This section determines the biaxial strain in the (11-20) plane at which the reflectance at 589 nm of MoSe2 (P6_3/mmc) reaches 40.5 %, within 0.1 %, using MVS calculations in VASP. A relaxation with HSE06+D3 preceded these calculations and supplied the crystal structures. Calculations are available only at the settings 0, +0.8, +1.6 and +2.4 %.

Starting at 0 %, the calculation returns 41.4 %. The value from the first run, made at the end of the available range, is too high. The search accordingly moves to the settings that remain on one side, beginning with +1.6 %, which gives 40.5 %. The setting +1.6 % satisfies the target, giving 40.5 %. In total, two runs were made.